The question now is at which biaxial strain in the (11-20) plane the density of CoNiSi4 (R-3m) reaches 4.989 g/cm³, to within 0.008 g/cm³. I answer it with PBE calculations in VASP 6.6.1. Runs are possible at -2.4, -1.6, -0.8 and 0 %, and at no other settings.

I begin at 0 %, which gives 4.893 g/cm³.

I have a value that is too low. Because stretching a crystal usually lowers its density, the next setting to try is -0.8 %, and it yields 4.943 g/cm³.

If the value changed linearly, the target would be reached at about -1.54 %. The closest available setting is -1.6 %. It gives 4.994 g/cm³.

This is near enough to 4.989 g/cm³, and the search is finished.